The task was to determine the biaxial strain in the (001) plane that brings the band gap of VAsO5 (P-1) to 1.375 eV within 0.007 eV. I used PBE+D3(BJ) in VASP for this. Runs are possible only at the following settings: 0, +1, +2 and +3 %.

A first run at 0 % gave a value of 1.421 eV.

With the extreme setting of the first run giving too high a result, every remaining candidate lay on a single side of it. Of these, +2 % was tried next, and the calculation returned 1.334 eV.

On a straight line through the two latest runs, the target falls at about +1.1 %. The run at +1 %, the closest available, gave 1.378 eV.

With this result the target is met within the tolerance, after three runs.